## Matching a target minimum direct gap within a set of crystals that contain caesium

Using PBE in Quantum ESPRESSO, we work through 12 crystals that contain caesium, one at a time, in search of a minimum direct gap of 2.5 eV within 0.2 eV.

Previous calculations already determine the formation energy for every candidate, which the table summarises.

| candidate | formation energy (eV/atom) |
|---|---|
| CsK3Cl4 (Pm-3m) | -1.970 |
| Cs3La3Si2I4 (Cc) | -0.935 |
| CsPbICl2 (P4/mmm) | -1.416 |
| CsLiTeO4 (I-4) | -1.395 |
| CsH (CsCl type) | -0.125 |
| Cs2HBr (P4/mmm) | -0.955 |
| Cs2PdC2 (P-3m1) | -0.024 |
| Cs2PtI3Cl3 (R3m) | -1.123 |
| Cs4RbF5 (C2/m) | -2.673 |
| Cs2BaPbBr6 (P4/mmm) | -1.741 |
| CsRbF2 (P4/mmm) | -2.668 |
| CsCaCl3 (cubic perovskite) | -2.334 |

Earlier results for crystals that contain caesium show that those with a higher formation energy mostly have a smaller minimum direct gap. This guides the choice of candidates.

The search starts at Cs3La3Si2I4, whose minimum direct gap is 0.6 eV.

The value falls short of the target, so we move to CsK3Cl4, whose formation energy of -1.970 eV/atom is lower. It gives 4.6 eV.

A straight line through the last two results crosses the target at a formation energy near -1.427 eV/atom. We therefore calculate CsPbICl2, whose formation energy of -1.416 eV/atom is closest, and get 1.7 eV.

The last two results, joined by a straight line, point to a formation energy of about -1.569 eV/atom. Among the candidates left, Cs2BaPbBr6 with -1.741 eV/atom is nearest, and its result is 2.4 eV.

With this value within the tolerance, the search has found its crystal after four runs.